This search covers 12 crystals of space group Im-3. It looks for a lattice parameter a of 7.928 Å, within 0.030 Å. Each run is a PBE+U calculation in VASP 6.6.1 for a single candidate. Known mean atomic masses of the candidates:

| candidate | mean atomic mass (u) |
|---|---|
| PrMn4Cu3O12 | 37 |
| GdFe4As12 | 75 |
| LiCr4Ni3O12 | 29 |
| Mn3ZnNi4O12 | 33 |
| LaCo4Ni3O12 | 37 |
| InCo7O12 | 36 |
| Mn3Co4AgO12 | 35 |
| MgMn4Ni3O12 | 31 |
| SrCr4Ni3O12 | 33 |
| KMn7O12 | 31 |
| GdMn4P12 | 44 |
| Mn4Co3HgO12 | 39 |

Among crystals of space group Im-3, a higher mean atomic mass mostly goes with a larger lattice parameter a. Earlier results show this. The search uses it as a guide.

First, LaCo4Ni3O12 is tried. Its lattice parameter a is 7.327 Å. The result falls short. The search moves to a higher mean atomic mass. The candidate is GdFe4As12, at 75 u. The result is 8.342 Å. The value lies above the target. So the next candidate should have a lower mean atomic mass. GdMn4P12 is chosen, at 44 u. Its result is 7.930 Å. This crystal matches the target of 7.928 Å. The search is complete after three runs.